For Mg2Zn3CdO6 (P3m1), which biaxial strain in the (11-20) plane gives a band gap of 1.94 eV, to within 0.02 eV? Calculations with r2SCAN+D4, run in the unnamed code, will tell us. The crystal structures had been relaxed with PBEsol before these calculations were carried out. The runs are restricted to -2.4, -1.2, 0, +1.2 and +2.4 %, and no other settings can be used.

The first calculation is made at -2.4 % and gives 2.02 eV. At the extreme setting the value is too high. With no setting further out to try, the search has to continue on the opposite side, and -1.2 % is the next candidate. Its result is 1.98 eV. From a straight line through the two most recent points, the target lies near 0.0 %. At 0 %, the nearest available setting, the result is 1.94 eV. This is within the tolerance, so the search stops here.